Search among crystals of two elements for a given volume per atom

Among 11 crystals of two elements, the workflow seeks one with a volume per atom within 1.0 Å³ of 18.0 Å³, calculating the volume per atom with MS2 in VASP 6.6.1 for one candidate at a time.

Each candidate is listed with its known mean atomic mass:

```
candidate	structure	mean atomic mass (u)
Ta3Pd	Pm-3n	162.32
CrIr3	Cu3Au type	157.16
CdTe	wurtzite	120.00
ErAs	rock salt	121.09
TiCo	WC type	53.40
Nb3In	Pm-3n	98.38
TiO	P-62m	31.93
SnO2	fluorite	50.24
BiSb	wurtzite	165.37
CoGe	P2_13	65.78
V3Sn	Pm-3n	67.88
```

The choice is guided by earlier results for crystals of two elements: a higher mean atomic mass there mostly comes with a larger volume per atom.

First, SnO2 is calculated. Its volume per atom is 10.8 Å³.

To raise the result, Nb3In is tried, with a higher mean atomic mass of 98.38 u. It gives 18.4 Å³.

The crystal therefore meets the target 18.0 Å³, which completes the search.